## Selecting from crystals of space group R3 that contain molybdenum by maximum zone-centre phonon frequency without LO shift

Goal: among 10 crystals of space group R3 that contain molybdenum, find one with a maximum zone-centre phonon frequency without LO shift of 303 cm⁻¹ within 20 cm⁻¹. Each candidate is calculated in turn with PET-OMAD-S using UPET. From earlier calculations, each candidate has a known volume per atom:

```
candidate,volume per atom (Å³)
Na2HfMoO6,11.95
Li2MoSnO6,10.38
Ta3MoSe6,19.49
Li2ZrMoO6,10.63
Li2HfMoO6,10.53
Na2ZrMoO6,12.12
Na2TiMoO6,11.29
Ta3ZnMo3Ge,15.67
Ta3MoS6,16.99
Li2TiMoO6,9.95
```

Guiding the choice is a trend from earlier results for crystals of space group R3 that contain molybdenum: those with a larger volume per atom mostly have a lower maximum zone-centre phonon frequency without LO shift.

For Li2MoSnO6, the first candidate, the maximum zone-centre phonon frequency without LO shift is 823 cm⁻¹. Above target, so the search moves to a larger volume per atom: Ta3MoS6 at 16.99 Å³ gives 455 cm⁻¹. Too high. Turning to a larger volume per atom, the next candidate is Ta3MoSe6 (19.49 Å³), which gives 282 cm⁻¹. After three runs, the search ends with no crystal found. The rule behind the search, together with the results obtained, places the wanted volume per atom between 16.99 Å³ and 19.49 Å³. None of the remaining untried candidates lies there. Closest: Ta3MoSe6, with 282 cm⁻¹.